PET-OMAD-S calculations in UPET are used to find the biaxial strain in the (001) plane at which the mean nearest-neighbour distance of AlGa5P6 (C222) equals 2.367 Å to within 0.002 Å. Runs are available at -2.4, -1.2, 0, +1.2 and +2.4 % and at no other settings.

A first calculation at 0 % returns 2.356 Å. The value obtained so far is too low. Since stretching a crystal usually moves its atoms apart, the next run uses +2.4 %, which gives 2.375 Å. At +1.2 %, the available setting closest to the linear estimate of +1.4 % from the last two runs, the result is 2.366 Å. So +1.2 % is the setting we were looking for. It gives 2.366 Å, close enough to 2.367 Å.

The following table gathers the runs described above, kept in the order in which they were done.

```
strain (%)  mean nearest-neighbour distance (Å)
0                                         2.356
2.4                                       2.375
1.2                                       2.366
```